For HfWO5 (Pmn2_1), the aim is a band gap of 0.916 eV, within 0.005 eV, and the quantity to be varied is the biaxial strain in the (010) plane. The calculations were carried out at the RPBE level in SIESTA. All structures had been relaxed beforehand at the PBE level. Calculations are, however, available only at -2, -1, 0, +1 and +2 %, so the answer must be drawn from these settings alone.

A first calculation at 0 % produces 0.901 eV.
As the value is below the target and the direction is not yet known, a second point is taken at +1 %, giving 0.809 eV.
The direction was wrong. A run at −2 %, on the opposite side, gives 0.930 eV.
As the target is bracketed by −2 % and 0 %, the next point is taken at −1 %, within that interval, giving 0.918 eV.
The result lies within the tolerance, so no further runs are needed.
An interpolation between the calculated points puts the exact value of 0.916 eV at roughly −0.88 %.

A complete record of the runs, in the order made, is given in the table below.

| strain (%) | band gap (eV) |
|---|---|
| 0 | 0.901 |
| 1 | 0.809 |
| −2 | 0.930 |
| −1 | 0.918 |